The aim of this numerical experiment is to find the biaxial strain in the (001) plane at which the mean nearest-neighbour distance of SrSc2HfO6 (Imm2) reaches 2.059 Å, within 0.001 Å, using PBEsol calculations in the unnamed plane-wave code. Within the present set of calculations, the setting can take only the values -1.5, -0.75, 0, +0.75 and +1.5 %, and values in between are not accessible.

The search opens with a run at 0 %, which gives 2.062 Å. As the current result is too high and stretching a crystal usually moves its atoms apart, the search continues on the side this indicates, with -1.5 %. That run gives 2.055 Å. A linear estimate based on the two latest runs puts the target near -0.64 %. Running at -0.75 %, the nearest available setting, we obtain 2.059 Å. With this value inside the tolerance, the search is complete after three runs.